### Identifying a crystal with a given density among crystals of space group I-42d

Using PBE in VASP 6.6.1, we calculated the density for one candidate at a time in order to find which of 12 crystals of space group I-42d reaches 5.50 g/cm³ within 0.20 g/cm³. The candidates and their known mean atomic masses are listed in the table below.

```
candidate,mean atomic mass (u)
ZnSb2C,80
SiGe3,61
CdSiP2,51
ZnGeP2,50
SiO2,20
P,31
GaN,42
ZnSnN2,53
CdGeAs2,84
InBAs2,69
ZnSiP2,39
ZnSnP2,62
```

Earlier data for crystals of space group I-42d suggest that the mean atomic mass and the density vary together: where the mean atomic mass is higher, the density is mostly higher as well. The choice of candidates followed this pattern. The first candidate, SiGe3, gave a density of 4.47 g/cm³. The result lies below the target. The next candidate, ZnSb2C, has a higher mean atomic mass (80 u) and gave 6.04 g/cm³. Fitting a straight line to the last two results suggests a mean atomic mass of roughly 73 u. InBAs2, at 69 u, is the closest of the candidates left and gave 5.62 g/cm³. This crystal thus satisfies the target of 5.50 g/cm³ and concludes the search.